## Finding the strain along [0001] under uniaxial stress that gives GaInCuO4 (R3m) the wanted mean nearest-neighbour distance

The question for GaInCuO4 (R3m) is at which strain along [0001] under uniaxial stress its mean nearest-neighbour distance reaches 1.965 Å, within 0.001 Å. I am answering it with PBEsol calculations in VASP 6.6.1. Runs are possible only at -2, -1, 0, +1 and +2 %, so the answer has to come from these settings.

At 0 % I get 1.972 Å. The value so far was too high. Since stretching a crystal usually moves its atoms apart, I moved to -1 %, on the side this points to, and obtained 1.965 Å. With that, the target of 1.965 Å is met within the tolerance, after two runs in total.